**Determination of the biaxial strain in the (0001) plane at which MgZnSn2O6 (R3) attains a specified band gap**

The aim is to find the biaxial strain in the (0001) plane at which MgZnSn2O6 (R3) has a band gap of 1.795 eV, to within 0.020 eV. Calculations were performed with PBEsol using VASP. Results exist for the settings -2.4, -1.2, 0, +1.2 and +2.4 % only. Intermediate settings were not computed.

A first calculation at +2.4 % gives 1.647 eV. A value that is too low at the outermost setting leaves only one direction open. This was the outcome of the first run, and the search continued with 0 %, which gave 1.918 eV. From the last two points, a linear estimate puts the target at roughly +1.1 %. The nearest setting is +1.2 %, where the result is 1.794 eV. The target is reached at +1.2 %, where the result is 1.794 eV, after three runs.